Task: find the biaxial strain in the (10-10) plane at which the strain normal to the plane of Ti3Ta3Al2C4 (P3m1) reaches -0.60 %, within 0.06 %. Calculations with MACE-MPA-0 in MACE 0.3.16 answer this. The available settings are limited to -1, -0.5, +0.5 and +1 %. No other values can be run.

At -1 %, the result is 0.64 %. The value is too high. Since a crystal that is stretched in a plane usually gets thinner across it, the next run uses -0.5 %, which gives 0.32 %. A linear estimate from the last two runs puts the target at about +0.94 %. The run at +1 %, the closest setting, gives -0.59 %. The search ends at +1 %: -0.59 % meets -0.60 %, after three runs.